## Screening crystals that contain oxygen for a target minimum direct gap

Among 10 crystals that contain oxygen, a crystal with a minimum direct gap of 4.2 eV, within 0.1 eV, is sought. The candidates are calculated individually with r2SCAN0 in the unnamed code. The structures used here are those obtained from an earlier relaxation with PBEsol. Known values of mean atomic mass for the candidates are listed in the following table.

```
candidate        mean atomic mass (u)
Hf3TiO8 (P-4m2)                 59.28
Na2TiO3 (C2/c)                  23.64
CoAgO2 (R-3m)                   49.70
Y2O3 (R-3c)                     45.16
SnSiO4 (P2_1)                   35.13
La2ZrPbO6 (R-3)                 67.22
Na6WSiO8 (P2)                   29.87
LuAlGa2O6 (R3)                  43.74
La2TiPbO6 (R-3)                 62.89
La2HfPbO6 (R-3)                 75.95
```

Earlier results for crystals that contain oxygen show that those with a higher mean atomic mass mostly have a smaller minimum direct gap. This relation guides the choice of the next candidate.

The first result, for CoAgO2, is 4.9 eV. The last value being too high, La2TiPbO6 follows, with a higher mean atomic mass of 62.89 u. It returns 4.2 eV. This crystal therefore meets the requirement, and the search concludes after two runs.